Target: a volume per atom of 11.094 Å³ (within 0.009 Å³) for IrO2 (rutile). The biaxial strain in the (100) plane is varied and each setting is calculated with MACE-MPA-0 in MACE 0.3.16. Calculations are available only at -2.25, -1.5, -0.75 and 0 %.

The first run, at 0 %, gives 11.110 Å³.

The current result is too high, and stretching a crystal usually gives it more volume. The search therefore moves to -0.75 %. This gives 11.067 Å³. The search ends without a setting that satisfies the tolerance. The results for the neighbours -0.75 % and 0 % lie on either side of 11.094 Å³. The better of the two is 0 %, at 11.110 Å³. Linear interpolation between them suggests a setting of about -0.28 %.